Strain along [010] under uniaxial stress and the minimum direct gap of YAlGaN3 (P2_1)

We search for the strain along [010] under uniaxial stress that brings the minimum direct gap of YAlGaN3 (P2_1) to 2.735 eV within 0.020 eV, using PBE in Quantum ESPRESSO. We can run calculations only at 0, +0.8, +1.6 and +2.4 %.

The first run, at 0 %, gives 2.589 eV. The search opens at the extreme end of the range, and the result there is too low. That leaves settings on one side only. We run +0.8 % next and obtain 2.693 eV. That moves toward the target but falls short, so we continue to +1.6 % and get 2.797 eV. The available settings do not include one that hits the target. Settings +0.8 % and +1.6 % are adjacent and their results enclose 2.735 eV, but both miss the tolerance. Setting +0.8 % gives the closer value, 2.693 eV. A straight line through the two results crosses the target at about +1.12 %.